Target: a density of 8.4 g/cm³, within 0.2 g/cm³. Candidates: 10 crystals of space group R-3m. Each is calculated in turn with MS0 in VASP. Known mean atomic mass of the candidates:

| candidate | mean atomic mass (u) |
|---|---|
| LuZrN2 | 73.55 |
| Mg3Zn2O5 | 28.37 |
| Y2C | 63.27 |
| Mg3Cd2O5 | 37.77 |
| HfNiSi4 | 58.25 |
| Lu2C | 120.65 |
| TaNiSi4 | 58.66 |
| TiNiSi4 | 36.48 |
| AgBiTe2 | 143.01 |
| YZrN2 | 52.04 |

Earlier results for crystals of space group R-3m suggest that a higher mean atomic mass usually comes with a higher density. The search uses this.

For Y2C, the first candidate, the density comes out as 4.5 g/cm³. The last result is too low. A higher mean atomic mass points to AgBiTe2 (143.01 u), which gives 8.4 g/cm³. This is the crystal that was looked for, so the search ends.